**The strain along the line at right angles to a shortest lattice vector under uniaxial stress that gives WMoO6 (single layer) a chosen minimum direct gap**

The search varies the strain along the line at right angles to a shortest lattice vector under uniaxial stress until the minimum direct gap of WMoO6 (single layer) matches 2.38 eV within 0.04 eV, using PBE in GPAW. Only the settings -2, -1, 0, +1 and +2 % are available for this search.

Starting at 0 %, the calculation gives 2.20 eV.

This is below the target. One run does not show which way to move, so a second run follows at −1 %. It gives 1.98 eV.

The last two runs, joined by a straight line, point to about +0.8 %. The search takes +1 %, the nearest available, and obtains 2.39 eV.

The value falls within the tolerance of the target, which ends the search.